Among 12 crystals of space group I4/mmm that contain copper, we look for a shear modulus of 68.0 GPa. Anything within 1.0 GPa will do. The shear modulus comes from EAM calculations in LAMMPS 22 Jul 2025, done for one candidate after another. Before we start, here is the volume per atom of each candidate, taken from earlier calculations.

```
candidate  volume per atom (Å³)
Cu2AgPt                    13.5
Cu2Pb                      17.8
CuPd3                      14.1
Ni3Cu4                     11.5
Cu5Ag3                     14.0
Fe5Cu3                     12.0
Cu8Pt                      11.7
CoCu2                      11.6
Cu4Ag5                     15.2
NiCu2Pt                    11.7
CuAg3                      16.0
Co2NiCu                    11.2
```

We can use a trend seen in crystals of space group I4/mmm that contain copper. Those with a larger volume per atom mostly have a lower shear modulus.

First up: CuPd3. We get a shear modulus of 49.4 GPa.

Since the value is too low, a crystal with a smaller volume per atom is chosen next. This is Co2NiCu, with 11.2 Å³, and it gives 68.6 GPa.

We have found the crystal we were looking for. The search is over.